Calculations with PBE in the unnamed plane-wave code were used to determine at which pressure the band gap of KSn2Cl5 (I4/mcm) comes to 2.823 eV, within 0.020 eV. Runs are available at 0, 1, 2 and 4 GPa and at no other settings, which means the setting in question can only be one of these.

A first calculation at 0 GPa yields 3.002 eV. With the first run placed at an extreme setting and its result too high, the remaining choices all lay on one side of it. The search therefore continued with 1 GPa, and the result there was 2.935 eV.

A straight line through the last two runs reaches the target at about 2.7 GPa, so the nearest available setting, 2 GPa, is taken next and gives 2.880 eV. A linear estimate from the last two results places the target near 3.0 GPa. The closest setting available is 4 GPa, where the value is 2.786 eV. The search ended without a setting inside the tolerance. Between the neighbouring settings 2 GPa and 4 GPa, the results bracket 2.823 eV, yet both miss it by too much. The closest is 4 GPa with 2.786 eV, while linear interpolation places the target near 3.2 GPa.